### Which of the crystals that contain scandium has the wanted minimum optical phonon frequency

The target is a minimum optical phonon frequency of 29 cm⁻¹, with a tolerance of 4 cm⁻¹, among 13 crystals that contain scandium. Each candidate is calculated separately with rev-vdW-DF2 in CP2K 2026.2.

The volume per atom of each candidate is already known from earlier calculations:

```
candidate           volume per atom (Å³)
ScNbN2Cl2 (P-6m2)                   16.9
ScGeBiTe4 (R3m)                     31.5
ScPd3 (Cu3Au type)                  15.8
ScInAsCl (R3m)                      29.7
ScGe2SbTe5 (R3m)                    31.1
Sc3TlC (Pm-3m)                      18.6
ScSbTeSe2 (R3m)                     27.6
ScGaN2 (R-3m)                       10.6
Sc3Zn (Cu3Au type)                  20.8
ScAlN2 (R-3m)                        9.9
ScInN2 (R-3m)                       12.2
Sc4GeTe7 (P-3m1)                    29.8
ScNbBr2N2 (P-6m2)                   18.2
```

The choice follows a trend seen in earlier results for crystals that contain scandium: those with a larger volume per atom mostly have a lower minimum optical phonon frequency. Starting with ScNbN2Cl2, the calculated minimum optical phonon frequency is 60 cm⁻¹. The last result lies above the target. Going to a larger volume per atom, the choice is Sc3Zn with 20.8 Å³, giving 121 cm⁻¹. Sc3Zn broke the rule of thumb and moved the result away from the target, so more than the volume per atom is involved. The search continues. To bring the value down, the next candidate has a larger volume per atom: ScGeBiTe4 (31.5 Å³). The result is 32 cm⁻¹. That matches the target within the tolerance, so the search stops with this crystal.